Objective: identify which of 9 crystals that contain magnesium has a band gap of 6.377 eV, within 0.100 eV. The band gap is calculated with PBE+D3 in GPAW 26.7.0, one candidate at a time. The geometries used here come from an earlier relaxation with LDA. The mean atomic mass of each candidate is already known and is listed below.

```json
[
  {"candidate": "Mg2PbAsBr3", "structure": "P4/mmm", "mean atomic mass (u)": 81.5},
  {"candidate": "MgSnO3", "structure": "R-3", "mean atomic mass (u)": 38.2},
  {"candidate": "Mg2PbPBr3", "structure": "P4/mmm", "mean atomic mass (u)": 75.2},
  {"candidate": "Mg2Cd2SeS3", "structure": "Pmm2", "mean atomic mass (u)": 56.1},
  {"candidate": "MgZnSe2", "structure": "P6_3mc", "mean atomic mass (u)": 61.9},
  {"candidate": "MgSiO3", "structure": "R-3", "mean atomic mass (u)": 20.1},
  {"candidate": "Mg3SeS2", "structure": "P-3m1", "mean atomic mass (u)": 36.0},
  {"candidate": "Mg2PbSbBr3", "structure": "P4/mmm", "mean atomic mass (u)": 88.2},
  {"candidate": "Mg2PbBiBr3", "structure": "P4/mmm", "mean atomic mass (u)": 100.6}
]
```

Guide for crystals that contain magnesium: a higher mean atomic mass mostly means a smaller band gap, according to earlier results.

Starting with Mg2PbSbBr3, the calculated band gap is 0.000 eV. The last value is too low. Moving to a lower mean atomic mass, the next candidate is MgSiO3, with 20.1 u. It gives 6.392 eV. With 6.392 eV, MgSiO3 meets the target of 6.377 eV.